Share of Se replaced by Te as a route to a target ionisation energy in Zr2SeS3 (single layer)

At what share of Se replaced by Te does the ionisation energy of Zr2SeS3 (single layer) reach 5.4 eV within 0.1 eV? Runs with HSE06 in VASP 6.6.1 settle this. The calculations rest on structures relaxed earlier with PBEsol. Calculations are available only at 0, 25, 50 and 75 %, so the answer must be chosen from these settings.

At 50 %, the starting point, the result is 5.9 eV. The value is too high so far, and the direction of change is not yet known, so 75 % is tried next. The result is 5.5 eV. This agrees with the target of 5.4 eV within the tolerance, so the search ends after two runs.